For 11 crystals that contain titanium, the band gap is calculated with PBE0 in VASP, candidate by candidate, until one reaches 4.45 eV within 0.20 eV. These calculations start from structures relaxed with another method, PBE+D3(BJ). The known mean atomic mass of the candidates is as follows.

\begin{tabular}{lr}
\hline
candidate & mean atomic mass (u) \\
\hline
TiSnF8 (Cmmm) & 32 \\
HfTiI8 (P2) & 124 \\
TiCl2F2 (Cmmm) & 31 \\
TiPbBr6 (R3) & 92 \\
TiS3 (P2\_1/m) & 36 \\
TiPbI6 (R3) & 127 \\
TiSn2Se3S3 (P3m1) & 69 \\
TiSn3Se6S2 (P3m1) & 78 \\
TiF4 (I4/mmm) & 25 \\
TiPtS4 (P2/m) & 62 \\
Hf2TiSe3S3 (P3m1) & 82 \\
\hline
\end{tabular}

Earlier results for crystals that contain titanium show that those with a higher mean atomic mass mostly have a smaller band gap. The search uses this to choose the next candidate. Calculation of TiF4 comes first and gives 5.68 eV. The result is too high, so the next candidate has a higher mean atomic mass: TiPtS4, with 62 u. It gives 1.59 eV. The last two results define a straight line that meets the target at a mean atomic mass of about 36 u. The nearest remaining candidate, TiS3 at 36 u, yields 1.81 eV. With the value too low, TiCl2F2 follows, with a lower mean atomic mass of 31 u. It yields 3.28 eV. The search ends without a match. Based on the results so far and the rule that guided the search, the wanted crystal should have a mean atomic mass between 25 u and 31 u, but none of the untried candidates falls in this range. The closest result came from TiCl2F2, with 3.28 eV.